Target for this search: a formation energy of -2.06 eV/atom, within 0.10 eV/atom, among 10 crystals of space group C2/m. Candidates are calculated in turn with PBEsol in CP2K. Known values of mean atomic mass for the candidates are collected below.

```
candidate   mean atomic mass (u)
Y2Sc3N5                     38.3
Sr4TiSnO8                   46.1
ScGa2In3N6                  51.1
LuScO3                      53.6
Si3SnO8                     27.6
Ge6Te3Se2S                  84.0
Ti4ZnPt                     75.3
BaW2Se6                    108.8
ScInN2                      46.9
Cd5TeSe4                   100.6
```

Earlier results for crystals of space group C2/m show that those with a higher mean atomic mass mostly have a higher formation energy. This guides the choice among the candidates.

A first calculation on Ge6Te3Se2S yields -0.21 eV/atom. Since the result is above the target, Y2Sc3N5 is chosen next for its lower mean atomic mass of 38.3 u. Its result is -2.01 eV/atom. With this result the crystal that was looked for has been found.